## Screening crystals of space group I-4m2 that contain oxygen for a given elastic constant C11

We search 13 crystals of space group I-4m2 that contain oxygen for an elastic constant C11 of 338.9 GPa, within 4.0 GPa, calculating one candidate at a time with PBEsol in Quantum ESPRESSO 7.5. Previous calculations supply the following values of formation energy:

| candidate | formation energy (eV/atom) |
|---|---|
| NbAlO4 | −2.832 |
| TiSi2SnO8 | −2.531 |
| LaNbSiGeO8 | −2.580 |
| ZrHfO4 | −3.537 |
| NbGaO4 | −2.333 |
| ZrHfSiGeO8 | −2.943 |
| SiGeSn2O8 | −1.883 |
| ZrSiGeSnO8 | −2.414 |
| Ti2SiGeO8 | −2.594 |
| MgZn2O3 | −1.863 |
| LaNbGe2O8 | −2.305 |
| ZrGeO4 | −2.525 |
| TiSiO4 | −2.911 |

Earlier results for crystals of space group I-4m2 that contain oxygen show that those with a higher formation energy mostly have a lower elastic constant C11. This guides the choice among the candidates. The calculation for NbGaO4, the first candidate, gives 329.8 GPa. The last value is too low. A lower formation energy points to ZrSiGeSnO8, at −2.414 eV/atom, which gives 341.4 GPa. Its value matches the target of 338.9 GPa within the tolerance, so this is the crystal the search looked for.